**Finding a wanted band gap among crystals of space group P3m1**

Using HSE06@PBE in GPAW, the band gap is calculated for candidates from a set of 13 crystals of space group P3m1, one after another, until one reaches 0.928 eV within 0.100 eV. Structural relaxation was done separately, with PBEsol, before the properties were calculated.

The following table gives the known mean atomic mass of every candidate.

```
candidate,mean atomic mass (u)
ZrHgCO,80
ZnS,49
YInO3,50
Mg3Zn2CdSe6,66
Mg3Zn2CdO6,34
Zn3CdTe3Se,96
Zn3Cd2HgSe6,91
Hf2Si3C5,50
Mg3Zn2CdS6,42
Mg3Zn2CdTe6,90
Al3GaIn4P8,54
Mg2AsI,63
NaLiSe2,47
```

For crystals of space group P3m1, earlier results show a general trend: where the mean atomic mass is higher, the band gap is mostly smaller. This trend guides the choice.

Starting with YInO3, the search obtains a band gap of 3.508 eV.

Because the last result is too high, the search moves to a crystal with a higher mean atomic mass, namely Zn3CdTe3Se (96 u). The result is 1.002 eV.

Since this result is within the tolerance of the target value, the search among the candidates is complete.